### Films that contain oxygen screened by electron affinity

We look for an electron affinity of 6.85 eV, within 0.20 eV, among 12 films that contain oxygen. The electron affinity is calculated with PBEsol in Quantum ESPRESSO 7.5, one candidate at a time. The geometry of each crystal was relaxed earlier, using PBE. Earlier calculations give the band gap of each candidate. Here they are.

```
candidate        crystal structure                     film  band gap (eV)
LiNO2(100)                    Imm2                    9.9 Å           2.55
KAlMo2O8(10-10)              P-3m1                    9.7 Å           0.59
SnO2(100)                   rutile                   14.5 Å           1.13
Li2O(111)             antifluorite                   21.4 Å           3.00
ZrO2(100)                   Pca2_1                   13.3 Å           3.59
YTaO4(100)                   I-4m2                    6.0 Å           1.72
LaOF(110)             half-Heusler                   10.2 Å           3.72
MgO(11-20)                P6_3/mmc                    8.8 Å           3.01
Al2O3(100)                       –  12 Å, Al at the surface           4.22
ZrHfTi2O8(100)               I-4m2                    6.8 Å           3.14
HfO2(100)                 P4_2/nmc                   10.8 Å           3.89
CdSO4(100)                  Pmn2_1                   13.2 Å           2.66
```

Earlier results for films that contain oxygen show that those with a larger band gap mostly have a smaller electron affinity. We use this to guide the choice.

We begin with HfO2(100) and get 2.00 eV. Too low. The next candidate should have a smaller band gap. We choose SnO2(100), whose band gap is 1.13 eV, and get 6.84 eV. The search is over after two runs: this crystal is the one we were looking for.